### Finding a crystal with a target band gap among crystals with the spinel structure

The question is which of 15 crystals with the spinel structure has a band gap of 3.57 eV, within 0.20 eV. The band gap was calculated for one candidate at a time, with HSE06@PBE in GPAW. Before these calculations, the structures were relaxed with a different method, PBEsol. The mean atomic mass is already known for all candidates:

| candidate | mean atomic mass (u) |
|---|---|
| ZnAl2Se4 | 62.2 |
| Al2HgS4 | 54.7 |
| Ga2CdO4 | 45.1 |
| ZnAl2O4 | 26.2 |
| ZnIn2S4 | 60.5 |
| Y2CdSe4 | 86.6 |
| CaY2Se4 | 76.3 |
| CaAl2S4 | 31.8 |
| ZnAl2S4 | 35.4 |
| MgIr2O4 | 67.5 |
| Lu2HgS4 | 97.0 |
| Cd2SiO4 | 45.3 |
| Na2MoO4 | 29.4 |
| Rb2MoO4 | 47.3 |
| Ag2WO4 | 66.2 |

Earlier results for crystals with the spinel structure show that those with a higher mean atomic mass mostly have a smaller band gap, and this is used to guide the choice of candidates.

1. The first candidate is Ga2CdO4, with a calculated band gap of 3.27 eV.
2. The value is too low. Moving to a lower mean atomic mass, the next candidate was ZnAl2S4, with 35.4 u, and it gave 3.41 eV.

This crystal is therefore the one that was sought.